Finding a crystal with a given effective hole mass among crystals of four elements

We want to find, among 12 crystals of four elements, one with an effective hole mass of 1.25 mₑ, give or take 0.05 mₑ. Candidates are calculated one after another with PBE+D3(BJ) in CP2K. The crystal structures were relaxed beforehand with PBEsol. Earlier calculations provide the minimum direct gap for every candidate, shown here.

| candidate | structure | minimum direct gap (eV) |
|---|---|---|
| Mg2Cd2HgS5 | R3m | 0.95 |
| ZnCdHgTe3 | P3m1 | 0.33 |
| Rb2Ge2I3Br3 | Cm | 0.49 |
| SiGeSnN4 | Cm | 1.26 |
| SiGeSn2O8 | P2/m | 1.46 |
| Al2GaIn2Sb5 | Cm | 0.41 |
| K2Ge2I3Br3 | Cm | 0.64 |
| Mg2Zn2Te3S | Pm | 0.57 |
| MgZn2TeSe2 | P3m1 | 0.84 |
| AgBi2S3Br | P2_1/m | 1.32 |
| Mg2ZnCdO4 | Pmm2 | 2.10 |
| Li2GePbS4 | I-4 | 1.66 |

Previous results for crystals of four elements point to a trend: a larger minimum direct gap mostly comes with a larger effective hole mass. The search follows this trend.

For SiGeSnN4, the first candidate, the calculated effective hole mass is 0.68 mₑ.

The value falls short of the target, which points to a larger minimum direct gap. The next candidate is Mg2ZnCdO4, with 2.10 eV, giving 1.28 mₑ.

This is the crystal in question, found after two runs.